Which strain along the line at right angles to a shortest lattice vector under uniaxial stress brings the minimum direct gap of MoS2 (single layer) to 1.87 eV, within 0.01 eV? Calculations with PBEsol, carried out in GPAW 26.7.0, settle this. Calculations can be run only at the settings -1.6, -0.8, 0, +0.8 and +1.6 %.

The search starts at 0 %, where the value is 1.79 eV.
The first result is too low. A second run at +1.6 % is needed to see the trend, and it gives 1.72 eV.
A linear estimate from the last two runs puts the target near -1.83 %. We run at -1.6 %, the closest available setting, and obtain 1.87 eV.
This lies within the tolerance. The search ends here.